**Searching point defects in crystals that contain antimony for a given defect formation energy**

The aim is to find, among 15 point defects in crystals that contain antimony, one with a defect formation energy of 1.5 eV (tolerance 0.1 eV). Each candidate is calculated in turn with PBEsol in GPAW 26.7.0. The maximum shift of a host atom of each candidate is known from earlier calculations:

```
candidate     crystal structure                                                              defect  max. shift of a host atom (Å)
ScSbTe2Se                     –                          Sb-on-Sc antisite, sheet, cell of 35 atoms                          0.171
Rb2SbBr6                  Fm-3m                                   Br interstitial, cell of 37 atoms                          1.210
SnBiSbTe4                     –         Te vacancy (next to 3 Sb and 3 Sn), sheet, cell of 27 atoms                          0.303
ZrGeSb                   P4/nmm                                        Zr vacancy, cell of 23 atoms                          0.182
Bi3SbSe6                      –                   Se vacancy (site 1 of 6), sheet, cell of 19 atoms                          0.181
Ga4SbAs3                  P-43m                                        Ga vacancy, cell of 31 atoms                          0.704
SnSb2Te2S2                    –            S-on-Te antisite (next to 3 Sb), sheet, cell of 28 atoms                          0.063
BiSb3Te3Se3                   –            Se-on-Te antisite (site 3 of 3), sheet, cell of 20 atoms                          0.039
InBi2SbTe6                    –                   Bi vacancy (site 1 of 2), sheet, cell of 19 atoms                          1.999
BiSb3Te6                      –            Sb-on-Te antisite (site 2 of 6), sheet, cell of 20 atoms                          0.118
Bi2Sb2Te3Se3                  –                   Se vacancy (site 2 of 3), sheet, cell of 19 atoms                          0.103
Ga6SbAs5                     Cm                   Sb-on-As antisite (site 3 of 5), cell of 24 atoms                          0.127
InSbTe2Se                     –                          Te-on-Se antisite, sheet, cell of 35 atoms                          0.156
Ge2BiSb3Te8                  Pm                                   Cu interstitial, cell of 29 atoms                          0.381
Bi3SbTe4SeS                   –  Sb-on-Bi antisite (next to 1 Se and 5 Te), sheet, cell of 20 atoms                          0.082
```

Previous results for point defects in crystals that contain antimony say that a larger maximum shift of a host atom mostly means a higher defect formation energy, at least within this group. The search relies on that. Starting with the Zr vacancy in ZrGeSb, the defect formation energy comes out as 4.1 eV. That is above target. Next is the S-on-Te antisite in SnSb2Te2S2, with a smaller maximum shift of a host atom of 0.063 Å. Result: -0.2 eV. Linear estimate from the last two points: maximum shift of a host atom about 0.110 Å. Nearest candidate left: the Se vacancy in Bi2Sb2Te3Se3 at 0.103 Å. Result: 1.4 eV. This crystal meets the target within the tolerance. Total: three runs.